## Search over strain along [100] under uniaxial stress for a specified volume per atom of NiCuAg4Sn2 (Pm)

The aim is to establish, by PET-OMat-S calculations in UPET 0.3.1, the strain along [100] under uniaxial stress at which the volume per atom of NiCuAg4Sn2 (Pm) equals 17.573 Å³ to within 0.005 Å³. For this study, calculations are possible at -1, -0.5, 0, +0.5 and +1 % and at no other setting.

The first run, at −1 %, gives 17.562 Å³.

The result stands too low, and stretching a crystal usually gives it more volume. On that basis −0.5 % is chosen next and gives 17.587 Å³.

The target of 17.573 Å³ falls between the results for the neighbouring settings −1 % and −0.5 %. Neither is within tolerance, so the search closes with no setting found. The best available is −1 % at 17.562 Å³, and a straight-line estimate puts the target near −0.78 %.